We ask at which biaxial strain in the (0001) plane the volume per atom of Al3Ga3As2PN3 (P31m) reaches 16.106 Å³, within 0.040 Å³, and answer with PET-OMat-S calculations in UPET. We restrict the search to -3.6, -2.4, -1.2 and 0 %, since these are the only settings at which a run is possible.

We begin at 0 %, which gives 16.677 Å³.

So far the result is too high. We know that stretching a crystal usually gives it more volume. This points us to -2.4 %, and the run there gives 16.103 Å³.

That value lies close enough to the target, 16.106 Å³, and we stop after two runs.